## Tuning the maximum gap near the Fermi level of MgV2O6 (C2/m) through the share of O replaced by N

Which share of O replaced by N brings the maximum gap near the Fermi level of MgV2O6 (C2/m) to 1.09 eV, give or take 0.03 eV? The answer comes from PBEsol calculations in CP2K. At present, the runs are limited to 0, 5.56, 8.33 and 16.67 %.

The first run, at 0 %, gives 2.48 eV. A first run at the edge of the range gave a value that was too high. Because settings remain on one side only, 5.56 % is tried next. It gives 1.19 eV.

The change went the right way and fell short, so the search continues to 16.67 %, where the result is 0.97 eV. By a linear estimate from the last two runs, the target lies at about 10.6 %. Running at 8.33 %, the nearest available setting, gives 1.11 eV. That result is close enough to 1.09 eV, and the search stops after four runs.